Picking a crystal by its elastic constant C33 among crystals of space group P4/mmm

The task: find, among 9 crystals of space group P4/mmm, a crystal whose elastic constant C33 is 295.00 GPa within 10.00 GPa. We run PET-OMat-S in UPET 0.3.1, one candidate at a time. The table shows the mean nearest-neighbour distance of every candidate, taken from earlier calculations.

```
candidate    mean nearest-neighbour distance (Å)
FePdPt2                                     2.75
MnAl2                                       2.51
NbAlCu2                                     2.59
Cs2SnPbCl6                                  3.06
Al4NiCu3                                    2.54
BaSrZr2O6                                   2.27
HfVN2                                       2.18
Al6Cu3PtRu2                                 2.60
CsNaAu2                                     3.21
```

The choice follows a trend seen for crystals of space group P4/mmm. Earlier results show that a larger mean nearest-neighbour distance mostly comes with a lower elastic constant C33.

The first candidate is FePdPt2, and its elastic constant C33 comes out as 251.61 GPa. Too low, which points to a smaller mean nearest-neighbour distance. Al6Cu3PtRu2, at 2.60 Å, gives 207.43 GPa. Al6Cu3PtRu2 broke the pattern and moved away from the target. Mean nearest-neighbour distance is only a guide, and we continue the search. Since that is too low, we choose MnAl2, with a smaller mean nearest-neighbour distance of 2.51 Å, and obtain 256.11 GPa. The result falls short, so we pick BaSrZr2O6, whose mean nearest-neighbour distance is smaller at 2.27 Å. We get 294.60 GPa. That matches the target 295.00 GPa within the tolerance, so this is the crystal we wanted.